Using UPET with PET-OMat-S, runs at several values of the strain along [1-100] under uniaxial stress are made until the mean nearest-neighbour distance of LaGaO3 (R-3c) is within 0.001 Å of 2.082 Å. Runs are available only at the following settings: 0, +1.2, +2.4 and +3.6 %.

A first run at +3.6 % yields 2.078 Å. The search started at one end of the range of settings. That first value was too low, so the search has to head the other way. Trying +2.4 % gives 2.081 Å. This is close enough to 2.082 Å, so no further runs are needed.